Which of 9 crystals that contain tungsten has a Fermi velocity of 7.42 ×10⁵ m/s, within 0.20 ×10⁵ m/s? We calculate the Fermi velocity for one candidate at a time, with r2SCAN+SOC in VASP 6.6.1. All structures had first been relaxed with a separate method, r2SCAN.

The mean atomic mass of every candidate is already known:

| candidate | structure | mean atomic mass (u) |
|---|---|---|
| WMoSiC | Pmm2 | 79.97 |
| TaWSi2 | R-3m | 105.24 |
| WMoN2 | Pmm2 | 76.95 |
| VWSiC | Pmm2 | 68.72 |
| AgW | CsCl type | 145.86 |
| NbW3 | Cmmm | 161.11 |
| NbW2 | CdI2 type | 153.53 |
| WMo3 | Cmmm | 117.92 |
| NbWSiC | Pmm2 | 79.21 |

Among crystals that contain tungsten, a higher mean atomic mass mostly goes with a higher Fermi velocity, according to earlier results. This helps us choose.

The first candidate is WMoN2, with a Fermi velocity of 5.34 ×10⁵ m/s. Too low. We pick a crystal with a higher mean atomic mass, WMo3 (117.92 u), and get 7.48 ×10⁵ m/s. This is the crystal we were looking for.